**Matching a target band gap of Al2GaAs2P (Imm2) through adjustment of the biaxial strain in the (100) plane**

The aim is to determine the biaxial strain in the (100) plane at which the band gap of Al2GaAs2P (Imm2) reaches 0.798 eV to within 0.030 eV. The question is addressed through calculations with PBEsol in CP2K 2026.2. Runs were possible at -3, -2, -1 and 0 % only, and the discussion below is confined to these settings.

Beginning at 0 %, the first run returns 1.287 eV.

The value obtained at the extreme setting used first is too high. This leaves only the settings on one side to be examined, beginning with -1 %, for which the calculation gives 1.224 eV.

The last step moved the value in the right direction but not far enough. The next calculation is therefore made further on, at -3 %, and gives 0.786 eV.

As this value is within the tolerance of the target, the search is concluded, having required three runs in total.

Interpolation between the calculated points indicates that exactly 0.798 eV would correspond to a setting of about -2.95 %.